Which of the crystals that contain zinc comes closest to a target band gap

To find a crystal among 15 crystals that contain zinc with a band gap of 1.19 eV (within 0.10 eV), I calculated candidates one at a time using PBE in CP2K. All calculations start from structures already relaxed with PBEsol. Each candidate's mean atomic mass is already available and listed here.

```
candidate          mean atomic mass (u)
ZnSiO3 (R-3)                      28.29
Ta6ZnNi (Pm-3)                   151.22
Zn4CdSeS4 (R3m)                   58.11
ZnS (wurtzite)                    48.72
Zn5Se2S3 (R3m)                    58.10
V2ZnO6 (C2)                       29.25
Zn7SnSe4S4 (Cmmm)                 63.78
ZnCo2Ge (Heusler)                 63.97
MgZn5O6 (R3)                      37.27
Zn3Mo (P6_3/mmc)                  73.02
LiZnPt6 (P4/mmm)                 155.35
MgZnTe2 (R3m)                     86.22
ZnGa4Ni (C2/m)                    67.16
Zn3SnO4 (P3m1)                    47.36
Zn2SeS (R3m)                      60.45
```

Among crystals that contain zinc, a higher mean atomic mass mostly goes with a smaller band gap, at least in earlier results. That is a useful guide here.

The first candidate is ZnSiO3, and its band gap comes out as 3.90 eV. That is too high, so a crystal with a higher mean atomic mass comes next: MgZnTe2, whose mean atomic mass is 86.22 u. It gives 1.25 eV. This crystal matches 1.19 eV within tolerance, which ends the search.